Goal: find the biaxial strain in the (0001) plane at which the volume per atom of Zr3CoNi2Si3 (P3m1) reaches 16.651 Å³, within 0.020 Å³. Calculations with PBE in VASP are used to answer this. Only -3, -2, -1 and 0 % are available as settings for the runs.

Run 1, at 0 %, comes out at 16.783 Å³. Current result is too high, and stretching a crystal usually gives it more volume. That points to -2 %, which comes out at 16.544 Å³. Drawing a straight line through the two latest results puts the target at about -1.1 %, so -1 % is used as the nearest available setting. Result: 16.645 Å³. That is within tolerance, so the search stops here.

Runs so far, in chronological order:

| strain (%) | volume per atom (Å³) |
|---|---|
| 0 | 16.783 |
| -2 | 16.544 |
| -1 | 16.645 |